Searching over the pressure to reach a target maximum zone-centre phonon frequency without LO shift for AlGa2P3 (I-4m2)

The task was to find the pressure that brought the maximum zone-centre phonon frequency without LO shift of AlGa2P3 (I-4m2) to 456 cm⁻¹, within 2 cm⁻¹. Each run was a PBE calculation done in VASP 6.6.1. We restricted ourselves to 0, 2, 4 and 8 GPa, because no calculations could be carried out at any other setting.

At 0 GPa, the first calculation gave 435 cm⁻¹. We had started at one end of the range, and the result there was already too low. Because no setting lay further out on that side, the search could only continue in the other direction. The next run used 2 GPa and returned 446 cm⁻¹. A linear estimate from the last two runs put the target near 3.8 GPa. We used 4 GPa, the closest setting we could take, and obtained 457 cm⁻¹. With 457 cm⁻¹ at 4 GPa, we had reached the target of 456 cm⁻¹. The search took three runs.